**Selection among crystals of four elements by Young's modulus**

The question is which of 11 crystals of four elements has a Young's modulus of 34 GPa, within 7 GPa. The Young's modulus is calculated for one candidate at a time with SevenNet-0 in SevenNet 0.13.0. Each candidate has a formation energy from earlier calculations. These values are collected in the table.

```
candidate,formation energy (eV/atom)
ZnInNiSn (P3m1),-0.17
TaNbCN (P3m1),-0.76
TiAl8CoCu2 (P422),-0.27
In2CuAg4Au (Pmm2),-0.04
CsLaPb2O6 (P4/mmm),-1.60
Zn6Hg2SeS7 (P3m1),-0.60
Mg3ZnCdO5 (Cm),-2.08
HfVMoC2 (R3m),-0.48
BaZr2SnO6 (Pmm2),-2.85
Ge4Te2SeS (C2/m),-0.13
HfCo2PtSi4 (Pm),-0.55
```

For crystals of four elements, the formation energy and the Young's modulus tend to move in opposite directions. A higher formation energy usually means a lower Young's modulus. The search uses this pattern.

The first candidate is Zn6Hg2SeS7. Its Young's modulus comes out as 62 GPa.

This is above the target. The next candidate should have a higher formation energy. The choice is TiAl8CoCu2 (-0.27 eV/atom), which gives 35 GPa.

This crystal is the one that was looked for.